**Dependence of the density of Ga4Se3S (R3m) on the biaxial strain in the (0001) plane**

A search was made for the biaxial strain in the (0001) plane at which the density of Ga4Se3S (R3m) equals 4.87 g/cm³ to within 0.01 g/cm³, using PBE+D3(BJ) as implemented in VASP. Calculations are available only at -1.6, -0.8, 0, +0.8 and +1.6 %, so the search is confined to these settings.

The value obtained at 0 %, the starting point, is 4.81 g/cm³. It is known that stretching a crystal usually lowers its density. As the result so far was too low, the search continued with -1.6 %, yielding 4.92 g/cm³.

Drawing a straight line through the last two points suggests a setting of about -0.87 %. The calculation at -0.8 %, the nearest possible value, gives 4.87 g/cm³. This lies within the tolerance, and the search ended there.